# Matching a target formation energy within crystals that contain calcium

A crystal is sought among 12 crystals that contain calcium whose formation energy lies within 0.100 eV/atom of -2.833 eV/atom. The candidates are calculated in turn with PBEsol, run in VASP 6.6.1. The table below gives the mean nearest-neighbour distance of every candidate, taken from earlier calculations.

| candidate | structure | mean nearest-neighbour distance (Å) |
|---|---|---|
| CaInAs | P6_3/mmc | 3.0460 |
| CaCuP | P6_3/mmc | 2.5402 |
| Ca3Ag8 | Im-3m | 2.8450 |
| Ca2MgHgI2N2 | Cmm2 | 2.3424 |
| Sr2CaBi2 | P-3m1 | 3.3314 |
| CaLu2CrO6 | R-3 | 2.0090 |
| CaLaPd4As4 | C2/m | 2.6520 |
| BaCaTi2O6 | P4mm | 2.0580 |
| Sr3CaAs2H2 | Fmmm | 2.6288 |
| CaLiSb | P4/nmm | 2.9367 |
| CaZr3Pb2O9 | Amm2 | 2.0856 |
| Ca2GaPb | Amm2 | 3.0113 |

Earlier results for crystals that contain calcium show that those with a larger mean nearest-neighbour distance mostly have a higher formation energy. This guides the choice of candidates.

The first candidate is Ca2GaPb. Its formation energy comes out as -0.522 eV/atom. A candidate with a smaller mean nearest-neighbour distance should bring the value down. The next one is BaCaTi2O6, whose mean nearest-neighbour distance is 2.0580 Å, and it gives -3.216 eV/atom. The last two points, taken on a straight line, give about 2.1935 Å as the mean nearest-neighbour distance for the target. The nearest remaining crystal is CaZr3Pb2O9, at 2.0856 Å, and it yields -2.810 eV/atom. With a result this close to -2.833 eV/atom, this crystal is the one looked for, and the search is complete.